For RbScTi2O6 (I-42m), the pressure giving a volume per atom of 10.677 Å³ within 0.030 Å³ is searched for, using PBEsol as implemented in VASP 6.6.1. The settings considered here are restricted to 0, 2.5, 5 and 10 GPa.

The first run, at 5 GPa, yields 10.914 Å³. It is known that pressure lowers the volume per atom. With the current value too high, the calculation was therefore repeated at 10 GPa, which yielded 10.668 Å³. With this value, the target of 10.677 Å³ is met within the tolerance, so the search was ended after two runs. An exact value of 10.677 Å³ would correspond, by interpolation between the runs, to roughly 9.82 GPa.